### Screening of crystals of space group R-3m for a target maximum zone-centre phonon frequency without LO shift

Which of 10 crystals of space group R-3m has a maximum zone-centre phonon frequency without LO shift of 598.2 cm⁻¹, within 10.0 cm⁻¹, is determined by calculating the maximum zone-centre phonon frequency without LO shift for one candidate at a time with HSE06 in the unnamed plane-wave code. Earlier calculations give the volume per atom of every candidate, as listed in the following table.

| candidate | volume per atom (Å³) |
|---|---|
| Nb2Co3Mo | 13.41 |
| Ti2GaC | 13.49 |
| CoPdO2 | 10.15 |
| In4C3 | 16.80 |
| CoNiO2 | 9.43 |
| CoPtO2 | 10.16 |
| MnPdO2 | 11.71 |
| ScVN2 | 9.59 |
| ScSiO | 14.60 |
| NiAgO2 | 11.49 |

The choice is guided by earlier results for crystals of space group R-3m, in which a larger volume per atom mostly came with a lower maximum zone-centre phonon frequency without LO shift.

The first candidate is Nb2Co3Mo, with a calculated maximum zone-centre phonon frequency without LO shift of 345.1 cm⁻¹. A smaller volume per atom is sought because the last value is too low. The candidate CoNiO2 (9.43 Å³) is taken and gives 786.8 cm⁻¹. A straight line through the last two results puts the target at a volume per atom of about 11.13 Å³. Of the remaining candidates, NiAgO2 comes nearest (11.49 Å³) and gives 595.0 cm⁻¹. This is the crystal that was looked for. The search is concluded after three runs.